### Locating a wanted minimum direct gap among crystals that contain hydrogen

We look for the crystal among 11 crystals that contain hydrogen whose minimum direct gap is 2.2 eV, within 0.1 eV, and calculate the minimum direct gap of one candidate at a time with LDA in FLEUR. A prior relaxation with PBEsol supplies the crystal structures for these calculations. The table below lists the mean atomic mass of each candidate, which is already known.

| candidate | structure | mean atomic mass (u) |
|---|---|---|
| BaGaSiH | P3m1 | 59 |
| MgH2 | rutile | 9 |
| Li2PtH4 | I4/mmm | 30 |
| CsRbH2 | P4/mmm | 55 |
| Li4PH | I4_1/a | 10 |
| LiH | rock salt | 4 |
| BaGaSnH | P3m1 | 82 |
| Sr2PH | P3m1 | 52 |
| SrAlGeH | P3m1 | 47 |
| Mg2FeH6 | Fm-3m | 12 |
| SrGaSnH | P3m1 | 69 |

For crystals that contain hydrogen, earlier results link a higher mean atomic mass to a smaller minimum direct gap in most cases, and the search relies on this link. We begin with BaGaSnH and obtain 0.2 eV. The value lies below the target, and Li2PtH4, with a lower mean atomic mass of 30 u, comes next. The calculation yields 2.2 eV. This crystal is the one the search looks for, so the search ends.